# GaAlN2 (Pmn2_1): in-plane stress controlled by biaxial strain in the (100) plane

For GaAlN2 (Pmn2_1), the biaxial strain in the (100) plane is sought at which the in-plane stress comes to 5.83 GPa (within 1.00 GPa). The runs use PBEsol in Quantum ESPRESSO 7.5. Runs are possible only at the following settings: -3, -1.5, +1.5 and +3 %.

First run: -3 %, giving -11.64 GPa. The result so far is too low. As more stretching needs more tensile stress, the search moves to -1.5 %, which yields -5.91 GPa. Drawing a straight line through the last two results puts the target near +1.6 %. The run at +1.5 %, the nearest setting, gives 5.85 GPa. That is within the tolerance. The search stops here, after three runs.